## Search over biaxial strain in the (0001) plane for the target in-plane stress of Cd2AsCl (P3m1)

The goal is the biaxial strain in the (0001) plane that brings the in-plane stress of Cd2AsCl (P3m1) to -0.952 GPa, with a tolerance of 0.200 GPa. The runs use PW91 in VASP. Our setup supports runs at -2.4, -1.2, +1.2 and +2.4 % only.

Starting at -2.4 %, the calculation gives -2.007 GPa. Because more stretching needs more tensile stress, a result that is too low points to -1.2 % as the next setting. That run gives -0.937 GPa. The target of -0.952 GPa is met within the tolerance, so no further run is needed.